The volume per atom of Zr2Al (I4/mcm) is to be brought to 21.167 Å³, within 0.020 Å³, by varying the biaxial strain in the (001) plane. Each run is a PET-OMat-S calculation in UPET 0.3.1. The accessible settings are limited to -0.8, 0, +0.8 and +1.6 %.

The search starts at 0 %, which gives 21.019 Å³. The result so far is too low. As stretching a crystal usually gives it more volume, the search moves to +1.6 %, which yields 21.332 Å³. By a straight line through the last two points, the target lies at about +0.76 %. +0.8 % is nearest and gives 21.178 Å³. The target 21.167 Å³ is met within the tolerance, and the search ends.

Summary of all runs, in chronological order:

| strain (%) | volume per atom (Å³) |
|---|---|
| 0 | 21.019 |
| 1.6 | 21.332 |
| 0.8 | 21.178 |